Among 16 crystals that contain arsenic, a crystal with an effective electron mass of 0.086 mₑ (tolerance 0.020 mₑ) is sought. Candidates are calculated one after the other with LDA using CP2K. The crystal structures were relaxed beforehand with PBEsol.

The minimum direct gap of each candidate is known from earlier calculations and is listed in the following table.

```
candidate     structure  minimum direct gap (eV)
AlAsO4           P3_121                    3.952
B3AsN2            I-4m2                    0.979
Al4Sb3As             Cm                    0.767
Al3SbAs2           P3m1                    0.356
Al3GaAsP3           R3m                    1.575
AlGaInAs3          Imm2                    0.321
Al2Ga4SbAs4P         C2                    0.493
Al3In2As5          Imm2                    0.777
Ga4InAs2P3           Cm                    0.598
AlGa5As6             Cm                    0.361
Ga5As4P             R3m                    0.451
Al2InAs3           C222                    0.974
K3As5O9            P31m                    2.853
Al4AsP3             R3m                    2.193
InAsO4           P3_121                    2.355
Ga5SbAs2P2           Cm                    0.338
```

For crystals that contain arsenic, a larger effective electron mass has mostly been found together with a larger minimum direct gap in earlier results, and candidates are chosen on this basis.

A first calculation is made for Al2Ga4SbAs4P, giving 0.049 mₑ.

Too low a value calls for a larger minimum direct gap, and Al3In2As5, with 0.777 eV, is calculated next, yielding 0.059 mₑ.

A straight line through the last two results puts the target at a minimum direct gap of about 1.544 eV. Of the remaining candidates, Al3GaAsP3 comes nearest (1.575 eV) and gives 0.335 mₑ.

As the value lies above the target, Al2InAs3 is selected, having a smaller minimum direct gap of 0.974 eV. It gives 0.072 mₑ.

The search is ended here, since this crystal is the one sought. It was found after four runs.